Goal: find which of 9 crystals of four elements comes to a mean nearest-neighbour distance of 2.5357 Å, within 0.0300 Å. I ran PBEsol in GPAW, one candidate after another. For each candidate the mean atomic mass is already known and given here.

| candidate | mean atomic mass (u) |
|---|---|
| ReWPb2O6 (Fm-3m) | 88.04 |
| NbSiGeC (P3m1) | 51.41 |
| KSrFe4As4 (C2/m) | 64.98 |
| Hf3Nb3Al2C4 (P3m1) | 76.35 |
| TiTaCN (Pmm2) | 63.71 |
| NaLiY2Te4 (Cm) | 89.77 |
| Al6Sb2As3P (Cm) | 55.10 |
| Al2InSbAs2 (Imm2) | 73.40 |
| KBaI2Br (P4/mmm) | 102.03 |

The choice follows a trend seen earlier among crystals of four elements, where a higher mean atomic mass mostly goes with a larger mean nearest-neighbour distance.

First candidate: NbSiGeC, with 2.0838 Å.

Since the result is below the target, I picked KSrFe4As4, with a higher mean atomic mass of 64.98 u. Its result is 2.4844 Å.

Too low. I moved to Al2InSbAs2, whose mean atomic mass is higher at 73.40 u, and got 2.5229 Å.

This is the crystal I was looking for, so the search ends here.